The density of crystals of space group C2: a targeted search

Which of 13 crystals of space group C2 has a density of 3.818 g/cm³, within 0.200 g/cm³? The candidates are calculated one by one with PET-OMAD-S in UPET. The known mean atomic masses of the candidates are listed in the table below.

| candidate | mean atomic mass (u) |
|---|---|
| ZnAl4CdSe8 | 65.5 |
| Ga6Sb2AsP3 | 69.1 |
| Al2GaIn3Sb6 | 99.9 |
| TaNbC2 | 74.5 |
| Sc6GaInN8 | 35.4 |
| Al2Ag2SeS3 | 55.6 |
| Si2SnO6 | 30.1 |
| SiGe3O8 | 31.2 |
| Al3GaCd2S8 | 45.1 |
| ZrSi3Ge2N8 | 30.9 |
| YSc6GaN8 | 33.8 |
| Sb4Te3Se3 | 110.7 |
| ScTaGa2Si2 | 70.3 |

The choice is guided by earlier results for crystals of space group C2, in which those with a higher mean atomic mass mostly also have a higher density.

The search begins with Sc6GaInN8, which gives 5.281 g/cm³. As the value exceeds the target, the next candidate is chosen with a lower mean atomic mass. This is Si2SnO6 (30.1 u), which yields 3.527 g/cm³. A straight line through the last two results puts the target at a mean atomic mass of about 31.0 u. Of the remaining candidates, ZrSi3Ge2N8 comes nearest (30.9 u), and it gives 4.678 g/cm³. After three runs, no crystal satisfying the criterion has been found. The results obtained and the rule that directed the search indicate a mean atomic mass in the range from 30.1 u to 30.9 u for the wanted crystal. No candidate that has not yet been tried lies in this range. The nearest value recorded is 3.527 g/cm³, for Si2SnO6.